Among 12 crystals that contain phosphorus, a crystal with an elastic constant C33 of 278.13 GPa within 10.00 GPa is sought. The elastic constant C33 is obtained for one candidate after another from HSE06 calculations in the unnamed code.

For each candidate, the volume per atom is already known from previous calculations and is listed below.

| candidate | structure | volume per atom (Å³) |
|---|---|---|
| Al3CuP2S2 | P-4m2 | 19.592 |
| GaRh5P | P4/mmm | 13.746 |
| GaIn3Sb2P2 | R3m | 28.669 |
| Ga2CuPS2 | I-4m2 | 19.462 |
| Ga2CuPSe2 | I-4m2 | 21.548 |
| Al3CuP2Te2 | P-4m2 | 23.801 |
| Ta6As5P | P-62m | 16.924 |
| Sr2NiCuP2 | P-6m2 | 20.334 |
| GaPd5P | P4/mmm | 14.691 |
| AlB2SbP2 | P3m1 | 16.655 |
| GaNi5P | P4/mmm | 11.231 |
| Al3CuP2Se2 | P-4m2 | 21.197 |

Previous results for crystals that contain phosphorus suggest that a larger volume per atom is mostly accompanied by a lower elastic constant C33. The next candidate is chosen on this basis.

1. Starting with GaNi5P, the calculation yields an elastic constant C33 of 318.40 GPa.
2. To lower the result, the next crystal has a larger volume per atom: GaRh5P, at 13.746 Å³. Its calculation gives 347.71 GPa.
3. Contrary to the rule of thumb, the result for GaRh5P is further from the target than before. This shows that the volume per atom is not all that matters, and the search goes on. With the result too high, a candidate with a larger volume per atom is selected, namely AlB2SbP2 at 16.655 Å³. It yields 273.58 GPa.

The search is therefore complete, with this crystal as the result after three runs.